LDA calculations in FLEUR are used to find, among 14 crystals that contain zinc, one with a band gap of 1.84 eV. A result within 0.08 eV counts as a match. Candidates are calculated one by one. The geometries used here come from an earlier relaxation with PBEsol. Each candidate is listed below with its mean atomic mass, which is already known.

| candidate | mean atomic mass (u) |
|---|---|
| Zn2HgTeS2 (P3m1) | 87 |
| Eu2ZnAl3 (R-3m) | 75 |
| VZn3 (Cu3Au type) | 62 |
| Ca2ZnCl2O2 (I4/mmm) | 35 |
| Zn2BeSeS2 (P3m1) | 47 |
| MgZn3O4 (Amm2) | 36 |
| MgZn2O3 (I4/mmm) | 34 |
| Mg3ZnO4 (C2/m) | 25 |
| ZnFe2Ru (Heusler) | 70 |
| ZnIn2O4 (spinel) | 51 |
| Zn3AlPd2Pt2 (Fmm2) | 103 |
| ZnGeN2 (R-3m) | 42 |
| Mn2ZnO4 (I4_1/amd) | 34 |
| MgZnSe2 (R-3m) | 62 |

The choice is guided by earlier results for crystals that contain zinc. In these, a higher mean atomic mass mostly comes with a smaller band gap.

1. Zn2HgTeS2 is calculated first. It gives 0.00 eV.
2. The result is below the target. The next candidate should have a lower mean atomic mass. Zn2BeSeS2, at 47 u, gives 1.83 eV.

That is close enough to 1.84 eV. This crystal is the one looked for.